Which biaxial strain in the (001) plane brings the minimum direct gap of Y2C3N6 (C2/m) to 2.878 eV, within 0.008 eV? r2SCAN calculations in the unnamed code give the answer. The only available settings are -4.5, -3, -1.5 and 0 %.

The search starts at 0 %, which gives 2.967 eV. Because the first run already sits at the end of the available range and its result is too high, the search continues on the one remaining side with -3 %, which yields 2.875 eV. The target, 2.878 eV, is reached within tolerance, so the search ends here after two runs.